Adjustment of the mean nearest-neighbour distance of AlInAsP (P3m1) by variation of the share of As replaced by Sb

It is to be determined at which share of As replaced by Sb a mean nearest-neighbour distance of 2.571 Å ± 0.005 Å is obtained for AlInAsP (P3m1). PET-OMat-S calculations are run in UPET for this. Only the settings 0, 33.3, 66.7 and 100 % can be used for the runs.

The search is started at 33.3 %, where 2.529 Å results. This lies below the target. To see which way to go, a second run is made at 100 %, which gives 2.584 Å.

As the target is bracketed by 33.3 % and 100 %, the run at 66.7 % is made next. It gives 2.557 Å. The search ends without a setting inside the tolerance. Of the two neighbouring settings 66.7 % and 100 %, whose results enclose the target of 2.571 Å, the closer one is 100 %, at 2.584 Å. Linear interpolation between them places 2.571 Å at about 84 %.